At which biaxial strain in the (100) plane does the density of In3SbAsP (Cm) reach 5.333 g/cm³, within 0.010 g/cm³? This is answered with PBEsol calculations in VASP 6.6.1. Calculations can be carried out only at the following settings: -1.2, 0, +1.2 and +2.4 %.

A first run at 0 % yields 5.420 g/cm³. So far the result is too high, and stretching a crystal usually lowers its density. This points to +1.2 % as the next setting, which yields 5.335 g/cm³. This meets the target of 5.333 g/cm³ within the tolerance, and no further runs are needed after two runs.